For GaCuSeS (Cc), the pressure that gives a lattice parameter a of 7.4650 Å within 0.0100 Å is determined with PBEsol, using VASP 6.6.1. No settings other than 0, 2, 4 and 8 GPa can be used for runs.

A first run is made at 0 GPa and gives 7.6760 Å.

The value obtained so far is too high. Since pressure usually shortens the lattice parameters, 4 GPa was run next, and 7.5606 Å was obtained.

From a straight line through the two most recent results, the target is expected near 7.3 GPa. At 8 GPa, the closest available setting, 7.4657 Å is obtained.

With 7.4657 Å at 8 GPa, the target is reached.

The runs described above are collected in the following table in chronological order.

```
pressure (GPa)	a (Å)
0	7.6760
4	7.5606
8	7.4657
```